Among 15 films with (10-10) faces, one with an electron affinity within 0.1 eV of 3.7 eV is sought. Calculations with LDA in Quantum ESPRESSO 7.5 are run for one candidate at a time. Each candidate's band gap comes from earlier calculations and is shown in the following table.

```
candidate         crystal structure                     film  band gap (eV)
Al4As3N(10-10)                    –   14 Å, N at the surface            0.9
ScAlN2(10-10)                  R-3m                    3.5 Å            1.6
SiGe3(10-10)                 P6_3mc          6.8 Å, H-capped            1.0
InN(10-10)                 wurtzite                    6.1 Å            0.6
Ga3SbAs2(10-10)                   –  10 Å, Sb at the surface            0.2
AlAs(10-10)                       –  14 Å, As at the surface            1.4
CdSe(10-10)                wurtzite                   14.8 Å            0.9
GaInO3(10-10)              P6_3/mmc                    8.6 Å            1.3
CdO(10-10)                        –  12 Å, Cd at the surface            0.2
NbSiC2(10-10)                P6_3mc                    5.5 Å            0.0
SiC(10-10)                 wurtzite         10.6 Å, H-capped            2.6
GaCuO2(10-10)              P6_3/mmc                   10.2 Å            0.9
InSb(10-10)                wurtzite                    7.9 Å            0.6
Cs2ZrF6(10-10)                P-3m1                    5.4 Å            6.6
RbFeMo2O8(10-10)              P-3m1                    9.7 Å            0.5
```

For films with (10-10) faces, earlier results suggest that the electron affinity is mostly smaller where the band gap is larger. Candidates are chosen with this in mind.

For NbSiC2(10-10), the first candidate, the result is 5.2 eV. The result exceeds the target. Moving to a larger band gap, the next candidate is ScAlN2(10-10) (1.6 eV), which gives 3.0 eV. Following a straight line through the previous two results, a band gap of about 1.1 eV should hit the target. The candidate nearest to that is SiGe3(10-10) (1.0 eV), giving 3.7 eV. Here the search is complete. This is the crystal that matches 3.7 eV.